For TaB2 (P6/mmm), the biaxial strain in the (0001) plane is sought at which the mean nearest-neighbour distance amounts to 2.016 Å, with a tolerance of 0.001 Å. Calculations with PBE in GPAW 26.7.0 serve to find it. The settings open to calculation are restricted to -0.75, 0, +0.75 and +1.5 %.

A value of 2.007 Å results from the first run, at 0 %. Because the current result is too low and stretching a crystal usually moves its atoms apart, the search proceeds to +1.5 %. The value found there is 2.026 Å.

From a straight line through the two most recent results, the target is expected at about +0.71 %. At +0.75 %, the closest setting available, 2.016 Å is obtained. Since this falls within the tolerance, the search is complete, three runs having been made.

The following table records all of the runs described above, in chronological order.

| strain (%) | mean nearest-neighbour distance (Å) |
|---|---|
| 0 | 2.007 |
| 1.5 | 2.026 |
| 0.75 | 2.016 |